How the biaxial strain in the (001) plane can be chosen to give Sr2SiCN4 (C2/m) a required volume per atom

In this example we ask at which biaxial strain in the (001) plane the volume per atom of Sr2SiCN4 (C2/m) reaches 17.58 Å³, within 0.01 Å³. We answer the question with calculations using PBEsol in Quantum ESPRESSO. The calculations can be carried out only at the following settings: -2.4, -1.6, -0.8 and 0 %.

The first run, at -0.8 %, gives 17.61 Å³. The value is above the target, but one run alone does not show which way to move. A second run at -1.6 % yields 17.67 Å³. That step moved away from the target. The next run is therefore on the other side, at 0 %, and gives 17.58 Å³. Since this value is close enough to the target of 17.58 Å³, the search is complete. It took three runs.